The goal is the number of layers at which CdH2O2 (P-3m1) has an effective electron mass of 0.327 mₑ, to within 0.007 mₑ. Runs use LDA in GPAW. The crystal structures were relaxed beforehand with r2SCAN+rVV10. Only the settings 1, 2, 3 and 4 layers are available for runs.

The search begins at 3 layers, with a result of 0.300 mₑ.

The result lies below the target. To find the direction, a second run at 2 layers follows, giving 0.331 mₑ.

This matches the target of 0.327 mₑ within tolerance. The search stops after two runs.